So, for NiPdSi2 (P4mm), we're looking for the pressure where the volume per atom comes out at 12.690 Å³, within 0.010 Å³. Each run is a PBEsol calculation in VASP 6.6.1. Here the choice is fixed in advance: a run is possible at 0, 1.5, 3 and 4.5 GPa and at no other setting.

At 1.5 GPa, the first calculation comes out at 12.592 Å³. Here is the reasoning. The value is too low, and pressure lowers the volume per atom. Following that, we pick 0 GPa and get 12.696 Å³. So we are within the tolerance of the target and can stop here. To get exactly 12.690 Å³, interpolation between the runs suggests about 0.09 GPa.